The search covers 11 crystals of space group C2/c for a minimum direct gap of 3.41 eV, within 0.10 eV. Each candidate is run separately with PBE in VASP.

From earlier calculations, the candidates have the following volumes per atom:

\begin{tabular}{lr}
\hline
candidate & volume per atom (Å³) \\
\hline
Pb3TeSe2 & 31.834 \\
Bi2Se3O10 & 16.004 \\
CsFeTe2 & 39.681 \\
KSbS2 & 31.179 \\
K3GaP2 & 37.761 \\
V2O5 & 10.614 \\
TiSi2O6 & 12.063 \\
LiTaO3 & 12.399 \\
AlTlH4 & 12.012 \\
NaBiO2 & 16.072 \\
Y2GeO5 & 14.576 \\
\hline
\end{tabular}

For crystals of space group C2/c, earlier results suggest that the minimum direct gap is mostly smaller where the volume per atom is larger, so the choice follows the volume per atom. CsFeTe2 comes first. Its minimum direct gap is 0.55 eV. To go up, the next choice is Bi2Se3O10, whose volume per atom of 16.004 Å³ is smaller. It gives 3.33 eV. This is the crystal that was wanted, and the search ends.